The target is a formation energy of -1.26 eV/atom, within 0.07 eV/atom. The candidates are 11 crystals of four elements. One candidate at a time is calculated with PBEsol in VASP 6.6.1. The mean nearest-neighbour distance of every candidate is known from earlier calculations. It is listed below.

```
candidate           mean nearest-neighbour distance (Å)
In2NiAu4Sn (Pmm2)                                  2.72
BaHf2W2S6 (P4/mmm)                                 2.51
Al2Ga4SbN5 (Pm)                                    1.98
Al2GaBP4 (Pmm2)                                    2.24
LuCdCuAs2 (P3m1)                                   2.59
CaZn2SbP (Pmmm)                                    2.58
ZrHf3Ti2N6 (Pm)                                    2.18
MnAg2GeS4 (I-42m)                                  2.42
Zr2TiMoN4 (P3m1)                                   2.21
ZnBeCd2Se4 (Pmm2)                                  2.39
Sr2TiGeO6 (Fm-3m)                                  2.07
```

Among crystals of four elements, a larger mean nearest-neighbour distance mostly goes with a higher formation energy. This rule comes from earlier results. It is used to pick the next candidate.

The search starts with MnAg2GeS4. The result is -0.16 eV/atom. The target is lower. Hence Sr2TiGeO6 is tried, whose mean nearest-neighbour distance is smaller at 2.07 Å. Its value is -2.85 eV/atom. If the last two results are joined by a straight line, the target corresponds to a mean nearest-neighbour distance of roughly 2.28 Å. Among those not yet calculated, Al2GaBP4 (2.24 Å) is nearest, and the result is -0.32 eV/atom. The linear estimate from the last two results is a mean nearest-neighbour distance of roughly 2.18 Å. ZrHf3Ti2N6, with 2.18 Å, is the closest of those left, and its result is -1.95 eV/atom. The last two results, joined by a straight line, suggest a mean nearest-neighbour distance of about 2.21 Å. Among those left, Zr2TiMoN4 (2.21 Å) is closest, and it gives -1.27 eV/atom. The crystal matches the target within the tolerance. No further candidates are needed.